# Screening crystals of space group P3m1 by effective electron mass

Our target is an effective electron mass of 0.23 mₑ, within 0.01 mₑ, among 11 crystals of space group P3m1. The effective electron mass is calculated one crystal at a time with PBE in GPAW 26.7.0. The table lists the minimum direct gap of each candidate, as known from earlier calculations.

```
candidate   minimum direct gap (eV)
SrAlGeH                       1.271
ZnSe                          1.182
AlGaInN3                      0.697
B4Sb2AsP                      0.612
Al2InAs3                      0.646
Al2InP3                       1.752
Sc3AlIn2N6                    1.533
ZnHgPbTe3                     0.573
MgPbTeSe                      1.833
Mg8TeSe3S4                    1.307
Al2InN3                       1.098
```

The choice is guided by earlier results for crystals of space group P3m1, in which those with a larger minimum direct gap mostly have a larger effective electron mass.

1. The first candidate, Sc3AlIn2N6, comes out at 0.26 mₑ.
2. That is too high, so next we take a crystal with a smaller minimum direct gap: Mg8TeSe3S4, whose minimum direct gap is 1.307 eV. It gives 0.23 mₑ.

So this is the crystal we wanted, and the search ends here.